**Finding the biaxial strain in the (100) plane that gives B3PN2 (Imm2) a chosen volume per atom**

At what biaxial strain in the (100) plane is the volume per atom of B3PN2 (Imm2) equal to 7.78 Å³, within 0.03 Å³? r2SCAN calculations in VASP give the answer. Calculations can be done at 0, +1.2, +2.4 and +3.6 % and at no other setting.

At 0 % the result is 7.72 Å³. So far the result is too low. Because stretching a crystal usually gives it more volume, the search moves to +1.2 %, which gives 7.89 Å³. No setting meets the target. 0 % and +1.2 % are neighbours, and the target lies between their results, but neither is within the tolerance. The closest is 0 %, with 7.72 Å³. A straight line between the two results reaches 7.78 Å³ at about +0.4 %.